Which crystal, of 11 crystals of space group Imma, reaches a shear modulus of 89 GPa, within 2 GPa? Candidates are calculated singly with SevenNet-l3i5 in SevenNet 0.13.0.

The table lists the mean nearest-neighbour distance of each candidate, taken from earlier calculations.

| candidate | mean nearest-neighbour distance (Å) |
|---|---|
| VSbSe4 | 2.5667 |
| Y2ZrHfO7 | 2.1381 |
| CaZrO3 | 2.1620 |
| MgZnPt | 2.6818 |
| MgZnNi | 2.5715 |
| RbTeSeO6 | 2.0499 |
| MgZnPd | 2.6884 |
| LaLuZr2O7 | 2.1582 |
| TiTaW | 2.7425 |
| CoIrMo | 2.5380 |
| ZrHf3N2 | 2.2411 |

Earlier results for crystals of space group Imma show that those with a larger mean nearest-neighbour distance mostly have a lower shear modulus. This guides the choice of candidate.

First: ZrHf3N2. Result: 58 GPa. The result falls short of the target, so a crystal with a smaller mean nearest-neighbour distance follows. Y2ZrHfO7, with 2.1381 Å, gives 88 GPa. The result lies within the tolerance, so this is the crystal being sought.